The goal here is to find, among 9 crystals of space group Imm2, one with a minimum direct gap of 3.3 eV, within 0.1 eV. Candidates were calculated one after another with r2SCAN+rVV10 in VASP 6.6.1.

The mean atomic mass of every candidate is already known and is listed below.

| candidate | mean atomic mass (u) |
|---|---|
| Mo2Te3S | 101.13 |
| GeC3 | 27.17 |
| AlB3N4 | 14.43 |
| GaIn4As3P2 | 81.57 |
| SiC | 20.05 |
| Al2GaP3 | 36.10 |
| BaSrZr2O6 | 50.34 |
| Al2GaSb3 | 81.49 |
| Al2GaAs3 | 58.08 |

Earlier results for crystals of space group Imm2 show that those with a higher mean atomic mass mostly have a smaller minimum direct gap. This guides the choice of the next candidate.

First in line is GeC3. Its minimum direct gap is 0.9 eV.

That is too low, so a crystal with a lower mean atomic mass comes next: AlB3N4, with a mean atomic mass of 14.43 u. It gives 3.3 eV.

This crystal meets the target of 3.3 eV and is the one we wanted. The search took two runs.